Out of 13 films that contain sodium, we look for a crystal whose ionisation energy comes to 4.61 eV, allowing 0.10 eV. Its ionisation energy is computed candidate by candidate with LDA in CP2K. Before these calculations, the crystal structures had been relaxed with a different method, namely PBEsol. The band gap of every candidate is already known from earlier calculations, as the following table shows.

| candidate | crystal structure | film | band gap (eV) |
|---|---|---|---|
| Na6BiSb(11-20) | P-6m2 | 10.7 Å | 0.3 |
| NaSnN(11-20) | P6_3mc | 6.6 Å | 0.8 |
| NaBiTe2(11-20) | R3m | 10.5 Å | 0.9 |
| Na3PS4(001) | I-43m | 17.3 Å | 2.1 |
| NaBS2(110) | P2_1/c | 8.5 Å | 2.0 |
| NaSc2AgO4(010) | C2/m | 4.8 Å | 1.5 |
| NaSbTe2(11-20) | R-3m | 10.9 Å | 0.5 |
| NaAgCl2(110) | P4/mmm | 5.5 Å | 1.5 |
| NaC(110) | I4_1/acd | 11.9 Å | 3.2 |
| Na3AsS4(001) | I-43m | 10.5 Å | 1.6 |
| NaScSi2O6(001) | C2/c | 5.1 Å | 2.6 |
| NaTlGeF6(110) | F-43m | 8.8 Å | 5.1 |
| K3Na2Cl5(010) | Immm | 6.1 Å | 4.8 |

The choice of candidates is guided by what earlier results show for films that contain sodium, namely that those with a larger band gap mostly have a higher ionisation energy.

We start with K3Na2Cl5(010), for which the calculation gives 6.56 eV. Being above the target, the result points toward a smaller band gap, so we calculate Na3PS4(001) (2.1 eV) and find 5.78 eV. That result is too high, so a crystal with a smaller band gap comes next: NaSbTe2(11-20), whose band gap is 0.5 eV. It gives 4.78 eV. Since the value lies above the target, we turn to a crystal with a smaller band gap, namely Na6BiSb(11-20) with 0.3 eV, and obtain 3.70 eV. At this point the search comes to an end without finding the crystal it was after. Both the guiding rule and the earlier results indicate a band gap between 0.3 eV and 0.5 eV, but among the candidates not yet tried there is none whose band gap lies between these bounds. The closest of the computed values was that of NaSbTe2(11-20), namely 4.78 eV.